# A search for density among crystals of space group Pmmn

The aim is to find, among 8 crystals of space group Pmmn, one with a density of 7.17 g/cm³, give or take 0.20 g/cm³. Candidates are calculated one by one with rev-vdW-DF2 in VASP.

The mean atomic mass of each candidate is already known and is listed below.

```
candidate  mean atomic mass (u)
WMoSe4                     99.3
MoTeSe                    100.8
WMoS4                      68.0
CoSBr                      57.0
WMoTe4                    131.7
CrSBr                      54.7
AlBN2                      16.5
TiTaC2                     63.2
```

The choice is guided by a trend seen earlier for crystals of space group Pmmn: those with a higher mean atomic mass tend to have a higher density.

The search opens with WMoS4, and the result is 6.30 g/cm³. Since the value falls short, we turn to MoTeSe, with a higher mean atomic mass of 100.8 u. The result is 7.25 g/cm³. That matches 7.17 g/cm³ closely enough, so this crystal is the one.